### A crystal with a given density among crystals that contain silicon

Which of 10 crystals that contain silicon has a density of 4.733 g/cm³, within 0.100 g/cm³? The density is calculated with SCAN+rVV10 in VASP, one candidate at a time.

Already available for all candidates is the mean atomic mass:

```
candidate   structure  mean atomic mass (u)
CdAg2SiTe4      I-42m                 108.3
SiGe2Sn          Pmm2                  73.0
TiNiSi          P-62m                  44.9
SiTe2           I-42d                  94.4
SiS2            I-42d                  30.7
TiPdSi          P-62m                  60.8
VSi2           P6_422                  35.7
SiSnPb2P4         I-4                  85.6
ScSiSe3         P-31m                  62.0
Pt2Si          I4/mmm                 139.4
```

In earlier results for crystals that contain silicon, mean atomic masses and densities mostly rise together, a higher mean atomic mass going with a higher density. This guides the choice.

1. SiS2 comes first and yields 2.358 g/cm³.
2. Below the target, so a higher mean atomic mass is needed: TiPdSi, at 60.8 u, gives 6.968 g/cm³.
3. A straight line through the last two results puts the target at a mean atomic mass of about 46.2 u. Nearest among those left is TiNiSi (44.9 u), which gives 5.825 g/cm³.
4. Too high. Next is VSi2, whose mean atomic mass is lower (35.7 u). Result: 4.765 g/cm³.

VSi2 meets the target with 4.765 g/cm³, after four runs.